## Finding the pressure that gives VC (rock salt) the wanted maximum zone-centre phonon frequency without LO shift

We're searching for the pressure that gives VC (rock salt) a maximum zone-centre phonon frequency without LO shift of 590.10 cm⁻¹, plus or minus 5.00 cm⁻¹, by running PET-MAD-S 1.6 in UPET 0.3.1 at several settings. We can only run the calculation at a fixed set of settings, namely 0, 5, 10, 15 and 20 GPa.

We start at 0 GPa and get 509.13 cm⁻¹. So the opening run was at the edge of the range, and it gave too low a value. There is no room to go further out, which means every remaining candidate is on one side. We take 5 GPa next and get 538.14 cm⁻¹. If we draw a straight line through the last two runs, it reaches the target at about 14.0 GPa. The nearest setting we can use is 15 GPa, and that gives 588.58 cm⁻¹. That meets the target of 590.10 cm⁻¹ within the tolerance. The search took three runs in total.